Calculations with G0W0@PBE in VASP 6.6.1 were performed for one candidate at a time, to identify which of 14 crystals that contain nitrogen has a minimum direct gap of 3.8 eV within 0.2 eV. All crystal structures were relaxed beforehand with PBEsol. Known values of the mean atomic mass for the candidates are as follows.

| candidate | structure | mean atomic mass (u) |
|---|---|---|
| KNO3 | R3m | 20.22 |
| InAlN2 | I-42d | 42.45 |
| HfGeSn2N4 | Cm | 68.07 |
| TiBN2Cl | I-4m2 | 24.43 |
| Sc2AlInN4 | P-4m2 | 35.97 |
| ScB3N4 | P-43m | 16.68 |
| YGa2InN4 | P2/m | 49.90 |
| Sr2BBrN2 | R-3m | 48.99 |
| MgCN2 | R-3m | 16.08 |
| YAl2GaN4 | Pm | 33.58 |
| YSc2GaN4 | Pmmm | 38.07 |
| GaBN2 | R3m | 27.14 |
| YAl2GaN4 | P3m1 | 33.58 |
| Ba2H3NO6 | P-62m | 32.31 |

Among crystals that contain nitrogen, a higher mean atomic mass has mostly gone with a smaller minimum direct gap in earlier results, and the selection was made accordingly.

The calculation for YSc2GaN4, taken first, yields 1.4 eV. The value lies below the target. KNO3, whose mean atomic mass is lower at 20.22 u, was calculated next and gives 7.2 eV. Linear estimate: a mean atomic mass of about 30.68 u. Nearest remaining candidate: Ba2H3NO6, with 32.31 u. Result: 5.8 eV. To lower the result, a candidate with a higher mean atomic mass was selected: Sc2AlInN4, with 35.97 u. It gives 2.7 eV. To raise the result, a candidate with a lower mean atomic mass was selected: YAl2GaN4 (Pm), with 33.58 u. It gives 3.8 eV. The result matches the target of 3.8 eV within the tolerance, so this is the crystal sought.